Which of these 10 films with (11-20) faces reaches an ionisation energy of 7.16 eV (within 0.06 eV)? We check one candidate after another with r2SCAN calculations in VASP.

We start from the band gap of the candidates, which earlier calculations have already provided.

| candidate | crystal structure | film | band gap (eV) |
|---|---|---|---|
| InAlSb2(11-20) | R3m | 9.0 Å | 1.08 |
| Y2ScAlO6(11-20) | P-6m2 | 7.1 Å | 3.69 |
| ZnHgSe2(11-20) | R3m | 4.1 Å | 1.98 |
| LiTaO3(11-20) | R3c | 10.4 Å | 4.01 |
| MgS(11-20) | wurtzite | 6.0 Å | 3.84 |
| ZnCd4Te4Se(11-20) | R3m | 6.7 Å | 1.88 |
| Zn2SeS(11-20) | P3m1 | 7.8 Å | 2.92 |
| Pb3Se2S(11-20) | P-3m1 | 4.3 Å | 1.89 |
| HfSiC2(11-20) | R3m | 9.8 Å | 1.02 |
| CdHgTeS(11-20) | P3m1 | 6.6 Å | 1.67 |

The choice is guided by a trend seen in earlier results for films with (11-20) faces: the ones with a larger band gap mostly have a higher ionisation energy.

1. The first candidate is Pb3Se2S(11-20), and its ionisation energy comes out as 4.94 eV.
2. The result is below the target, so we move to a larger band gap and try MgS(11-20), at 3.84 eV. It gives 6.40 eV.
3. To bring the value up, we choose a crystal with a larger band gap, namely LiTaO3(11-20) (4.01 eV). The result is 7.13 eV.

This crystal meets the target of 7.16 eV within the tolerance, and the search ends.